The pressure is varied until the calculated lattice parameter b of HfTiN2 (Pmmn) comes within 0.002 Å of 5.373 Å. All runs use PET-MAD-S 1.6 in UPET. No settings other than 0, 1.5, 3 and 4.5 GPa are accessible to calculation.

The search begins at 0 GPa, where the result is 5.383 Å.

At this stage the result was too high. It is known that pressure usually shortens the lattice parameters. Accordingly, the search moved to 3 GPa, where the calculated value was 5.361 Å.

A linear estimate from the last two runs places the target near 1.4 GPa. The closest available setting is 1.5 GPa, which gives 5.372 Å.

This satisfies the tolerance. In total the search comprised three runs.

The runs described above are listed in the following table in the order in which they were carried out.

| pressure (GPa) | b (Å) |
|---|---|
| 0 | 5.383 |
| 3 | 5.361 |
| 1.5 | 5.372 |